Tuning the volume per atom of LiCo6P4 (P-6m2) by biaxial strain in the (10-10) plane

We searched for the biaxial strain in the (10-10) plane that brings the volume per atom of LiCo6P4 (P-6m2) to 11.87 Å³ within 0.03 Å³, calculating each setting with PBE in VASP. Calculations are available only at 0, +1.5, +3 and +4.5 %, so the answer is limited to these settings.

The first run, at 0 %, gives 11.19 Å³. So far the result is too low. Because stretching a crystal usually gives it more volume, the search continued with +1.5 % and obtained 11.41 Å³. From a straight line through the two latest points, the target should lie at about +4.6 %. The closest setting, +4.5 %, gives 11.86 Å³. That is close enough to the target, 11.87 Å³, and the search stops here after three runs.